## Tuning the transverse strain of LiFeN (P6_3mc) by strain along [0001] under uniaxial stress

Which strain along [0001] under uniaxial stress brings the transverse strain of LiFeN (P6_3mc) to -0.098 %, within 0.010 %? vdW-DF-C09 calculations in SIESTA 5.4.2 are made at several settings to find out. The available settings are limited to -1.5, -0.75, +0.75 and +1.5 %.

Starting at -0.75 % gives a value of 0.054 %. It is known that a crystal that is stretched in one direction usually shrinks across it. The value so far being too high, +0.75 % was chosen next and gave -0.061 %. A linear estimate from the last two results puts the target near +1.23 %. The closest setting is +1.5 %, which gives -0.125 %. Settings +0.75 % and +1.5 % are neighbours, and the target of -0.098 % lies between their results. Neither result falls within the tolerance. The closest is +1.5 %, with -0.125 %. A linear interpolation between the two reaches the target at about +1.18 %.